The task is to identify, among 10 lead-doped crystals, one with a substitution energy of 5.0 eV within 0.2 eV. Calculations with PBEsol in the unnamed code are carried out for one candidate at a time.

For each candidate, the distance to the site's neighbours has been determined in earlier calculations. These values are as follows.

| candidate | crystal structure | defect | mean distance to neighbours (Å) |
|---|---|---|---|
| Ta2VC3 | Immm | Pb-doped, cell of 30 atoms | 2.31 |
| AlRu | CsCl type | Pb-doped, cell of 32 atoms | 2.78 |
| CaF2 | fluorite | Pb-doped, cell of 48 atoms | 2.49 |
| Al3Ni2 | P-3m1 | Pb-doped, cell of 30 atoms | 2.78 |
| Zr5Ga3O | P6_3/mcm | Pb-doped, cell of 36 atoms | 2.83 |
| InPt7 | Fm-3m | Pb-doped, cell of 32 atoms | 2.84 |
| Ti | P6/mmm | Pb-doped, cell of 36 atoms | 2.99 |
| MgSc | CsCl type | Pb-doped, cell of 32 atoms | 3.11 |
| GaInSb2 | Cm | Pb-doped, cell of 32 atoms | 3.14 |
| GaInTe2 | R-3m | Pb-doped, cell of 52 atoms | 3.13 |

Within lead-doped crystals, earlier results suggest that the substitution energy is mostly lower where the distance to the site's neighbours is larger. The candidates are chosen with this in mind. The first candidate is Pb-doped Ta2VC3, whose substitution energy comes out as 8.2 eV. Since the value exceeds the target, the next candidate was chosen with a larger distance to the site's neighbours. This is Pb-doped CaF2, at 2.49 Å, and the result was 5.1 eV. This crystal is therefore the one sought, and the search is concluded after two runs.